Tuning the transverse strain of GaSb (zinc blende) by strain along [001] under uniaxial stress

This entry seeks the strain along [001] under uniaxial stress at which GaSb (zinc blende) has a transverse strain of −0.22 %. A deviation of 0.05 % is accepted. The runs use PBEsol in VASP 6.6.1. Each run must use one of the settings -1.6, -0.8, +0.8 and +1.6 %.

Run one is at −1.6 %. It gives 0.55 %. The result up to now is too high. The relevant fact is that a crystal that is stretched in one direction usually shrinks across it. This points toward +0.8 %. At +0.8 % the value is −0.22 %. This is close enough to the target. No further runs are needed.